## Progress on finding the strain along [001] under uniaxial stress that gives AlCo (P2_13) the wanted volume per atom

We have been determining, by calculation with SevenNet-l3i5 in SevenNet 0.13.0, which strain along [001] under uniaxial stress gives AlCo (P2_13) a volume per atom of 12.268 Å³ to within 0.004 Å³. The set of settings we were able to run comprises -1, -0.5, 0, +0.5 and +1 % and nothing else.

At 0 %, the first calculation returned 12.306 Å³.

Since stretching a crystal usually gives it more volume, and the value found so far was too high, the search shifted to −1 %, where the result was 12.267 Å³.

The result matches the target of 12.268 Å³ within the tolerance, and with two runs made the search was finished.

By interpolation between the runs, exactly 12.268 Å³ corresponds to a setting of about −0.974 %.